### The heat capacity at 300 K as a criterion for choosing among crystals of space group P4/mmm

Which of 15 crystals of space group P4/mmm has a heat capacity at 300 K of 23.1 J/(K·mol of atoms), within 0.3 J/(K·mol of atoms)? The heat capacity at 300 K is calculated for one candidate at a time with PBEsol in VASP 6.6.1. For each candidate, the volume per atom is already known from previous calculations. The table below shows these values.

```
candidate	volume per atom (Å³)
ZrTaCN	11.45
Co2RuSi3	11.08
TiGa	15.08
Y2CdHg	24.83
Na2IBr	29.50
La2BiSb	34.37
ZrNbC2	11.80
ZnNi	11.50
ScAl2In	18.51
BaSrTe2	39.20
TaW2Mo	16.02
Hg2Pd	21.77
RbCu4S3	17.32
Mg4GeSn	23.43
CaCdF4	13.22
```

Earlier results for crystals of space group P4/mmm show that those with a larger volume per atom mostly have a higher heat capacity at 300 K. This trend guides the choice of the next candidate.

1. The search starts with La2BiSb. The result is 24.8 J/(K·mol of atoms).
2. The next candidate, Na2IBr, has a smaller volume per atom of 29.50 Å³, since the last result was too high. It gives 26.3 J/(K·mol of atoms).
3. With Na2IBr, the search moves away from the target. The volume per atom clearly does not account for everything. We proceed nonetheless. Since the value is too high, the next candidate should have a smaller volume per atom. For TaW2Mo (16.02 Å³), the result is 24.0 J/(K·mol of atoms).
4. This is too high, so a crystal with a smaller volume per atom comes next. It is ZrNbC2, with a volume per atom of 11.80 Å³, and it gives 19.0 J/(K·mol of atoms).
5. The straight line through the previous two results points to a volume per atom of about 15.26 Å³. The nearest candidate left is TiGa, whose volume per atom is 15.08 Å³. The result is 24.0 J/(K·mol of atoms).
6. The last two results define a straight line. It reaches the target at a volume per atom of roughly 14.49 Å³, so CaCdF4, at 13.22 Å³, is next. Its value is 22.9 J/(K·mol of atoms).

This lies within the tolerance. This crystal is the one that was sought.